We search for the pressure at which the mean nearest-neighbour distance of HgBiO2 (P6_3/mmc) equals 2.3168 Å within 0.0030 Å, using PBE in VASP 6.6.1. Runs can only be done at 0, 1.5, 3 and 6 GPa. Nothing in between is available.

A first run at 0 GPa gives a value of 2.3223 Å.

So far the result is too high. It is known that pressure usually brings the atoms closer together. This points to 3 GPa as the next setting, and it gives 2.2944 Å.

With the target bracketed by 0 GPa and 3 GPa, the next setting is 1.5 GPa. The result is 2.3075 Å.

Between the neighbouring settings 0 GPa and 1.5 GPa the result passes 2.3168 Å, yet neither lands within the tolerance. 0 GPa is nearer, at 2.3223 Å. By straight-line interpolation, the target would be reached at about 0.6 GPa.